## Matching a target band gap within crystals that contain beryllium

This search covers 9 crystals that contain beryllium. The target band gap is 6.89 eV, within 0.30 eV. Candidates are calculated one after the other with LDA in Quantum ESPRESSO. These calculations start from structures relaxed with another method, PBEsol.

For every candidate, the mean atomic mass is known in advance. It is listed below.

```
candidate   structure  mean atomic mass (u)
BeNi        CsCl type                    34
BeAu            P2_13                   103
Zn2BeCd3S6       P3m1                    56
Be2Hg3Se4S      I-4m2                    97
Be3HgSeS3        P3m1                    50
BeF2           P3_121                    16
ZnBe2N2         P-3m1                    22
Be2GeSnP4         I-4                    42
K4BeAs2          R-3m                    45
```

Earlier results for crystals that contain beryllium show a trend. Those with a higher mean atomic mass mostly have a smaller band gap. This guides the choice of candidates.

Run 1 is for K4BeAs2. It gives 0.79 eV. The last result is too low, so the search moves to a lower mean atomic mass. BeF2 (16 u) gives 8.16 eV. A linear estimate places the target near a mean atomic mass of 21 u. The next candidate is ZnBe2N2 (22 u), the closest of those remaining, with a result of 3.34 eV. Search ended. Based on the results so far and the search rule, the wanted crystal should have a mean atomic mass between 16 u and 22 u. No untried candidate lies in this range. The closest result was that of BeF2, with 8.16 eV.